Here the question is which of 15 crystals that contain magnesium reaches a volume per atom of 29.13 Å³, within 0.70 Å³. We answer it by calculating one candidate after another with MACE-MPA-0 in MACE. The table below lists the mean atomic mass of each candidate, which is already known.

| candidate | structure | mean atomic mass (u) |
|---|---|---|
| MgCd3O4 | P-43m | 53.2 |
| Y2MgSe4 | spinel | 74.0 |
| Li2MgPbAsPO8 | P3 | 34.2 |
| MgSnSeC | Amm2 | 58.5 |
| MgZn5TeS5 | P3m1 | 53.3 |
| Mg2Cd6Se5S3 | Cm | 75.9 |
| Mg2HfSiO6 | R3 | 35.1 |
| MgZn2CdGe2O8 | Imm2 | 38.6 |
| BaLi2MgAs2O8 | P-3 | 32.4 |
| Mg2ZrSiO6 | R3 | 26.4 |
| MgZnAl4Te8 | F-43m | 87.0 |
| MgSnO2 | P3m1 | 43.8 |
| Mg2ZrTiO6 | I4/m | 28.4 |
| MgAu2 | cubic Laves | 139.4 |
| SrMgB8 | Pmn2_1 | 19.8 |

The choice follows a trend from earlier results for crystals that contain magnesium: those with a higher mean atomic mass mostly have a larger volume per atom. The first candidate is Mg2ZrSiO6, and its volume per atom is 10.32 Å³. That is too low, so the next candidate has a higher mean atomic mass: MgZnAl4Te8, at 87.0 u. It gives 28.75 Å³. The search therefore ends with this crystal, after two runs.